The aim is to identify, among 12 crystals of three elements, a crystal whose maximum zone-centre phonon frequency without LO shift is 707 cm⁻¹ within 20 cm⁻¹. Calculations with MACE-MPA-0 in MACE 0.3.16 are performed on one candidate at a time. Previous calculations have established the volume per atom of each candidate, and these values are summarized in the table.

```
candidate  structure  volume per atom (Å³)
CsS2O6         Fd-3m                 11.47
CaHfO2           R3m                 16.79
Fe2Ni3Pt3      P-4m2                 13.22
Ti7CoCu8        Pmm2                 14.06
Sc2Se2S        P-6m2                 25.45
Fe3NiB4         Imm2                  7.80
VSiO4         I4_1md                  9.13
TiAl4Co         Amm2                 14.57
TaCoRe          P3m1                 14.86
MgSb2O5         Cmcm                 14.42
ZrTa3C4       P2_1/m                 11.58
Si4GeSn         P3m1                 23.23
```

The choice of candidates rests on earlier findings for crystals of three elements, according to which their volumes per atom and maximum zone-centre phonon frequencies without LO shift mostly vary in opposite directions.

The first candidate is Si4GeSn, and its maximum zone-centre phonon frequency without LO shift comes out at 397 cm⁻¹.

Since the value falls short of the target, the search turns to a crystal with a smaller volume per atom, namely TaCoRe (14.86 Å³). The result is 161 cm⁻¹.

The result for TaCoRe moved away from the target, contrary to the rule of thumb, which shows that the volume per atom does not determine the outcome alone. The search continues nonetheless. As the result is too low, Fe3NiB4 is chosen next, its volume per atom of 7.80 Å³ being smaller. It produces 708 cm⁻¹.

This crystal thus satisfies the condition of the search, which ends here.